Search among crystals of two elements for a target mean nearest-neighbour distance

This section records a search among 11 crystals of two elements for one with a mean nearest-neighbour distance of 2.581 Å, within 0.020 Å. Each candidate was calculated in turn with SCAN in GPAW 26.7.0.

The mean atomic mass of each candidate is already known and is listed below.

```
candidate    structure  mean atomic mass (u)
GaNi         CsCl type                    64
MgAu         CsCl type                   111
BAs        zinc blende                    43
TaP            WC type                   106
CdSe          wurtzite                    96
HfIr3       Cu3Au type                   189
MoSi2           P6_222                    51
AgF          rock salt                    63
CsF          rock salt                    76
RbI          rock salt                   106
ZnSe            P6_222                    72
```

Among crystals of two elements, earlier results show that those with a higher mean atomic mass mostly have a larger mean nearest-neighbour distance. I used this to guide the choice.

For the first candidate, AgF, the mean nearest-neighbour distance is 2.457 Å.

The result lies below the target, so the next candidate was CsF, with a higher mean atomic mass of 76 u. Its result is 3.005 Å.

A straight line through the last two results puts the target at a mean atomic mass of about 66 u. Of the remaining candidates, GaNi comes nearest, at 64 u. It gives 2.482 Å.

A straight line through the last two results puts the target at a mean atomic mass of about 66 u. Of the remaining candidates, ZnSe comes closest (72 u), and it gives 2.485 Å.

I made four runs in total and did not find the crystal I was looking for. By the rule behind the search and the values obtained, its mean atomic mass should lie between 72 u and 76 u. None of the candidates left untried falls in that window. The nearest value came from ZnSe, with 2.485 Å.